## Screening crystals with the Heusler structure that contain nickel for a target minimum optical phonon frequency

The minimum optical phonon frequency is to be calculated, candidate by candidate, for 13 crystals with the Heusler structure that contain nickel until one matches 226 cm⁻¹ within 3 cm⁻¹. All runs use MACE-MPA-0 in MACE.

For each candidate, the volume per atom is known from earlier calculations and is listed below.

| candidate | volume per atom (Å³) |
|---|---|
| TaAl2Ni | 14.21 |
| Be2CoNi | 8.81 |
| Ni2AuGe | 13.53 |
| InNi2Sn | 15.85 |
| TiNi2Au | 13.72 |
| NiAu2Sn | 17.32 |
| NbAl2Ni | 14.08 |
| FeNi2Ru | 12.36 |
| Ni2AuPb | 15.75 |
| AlNi2W | 12.87 |
| Ni2AuSn | 14.78 |
| NbNiMo2 | 15.05 |
| Ni2RuSn | 13.90 |

Earlier results for crystals with the Heusler structure that contain nickel show that a larger volume per atom mostly goes with a lower minimum optical phonon frequency, which guides the choice of candidates. We start with FeNi2Ru, which gives 136 cm⁻¹. Too low: the next candidate needs a smaller volume per atom. Be2CoNi, at 8.81 Å³, yields 226 cm⁻¹. With the target of 226 cm⁻¹ met, this crystal is the one sought, found after two runs.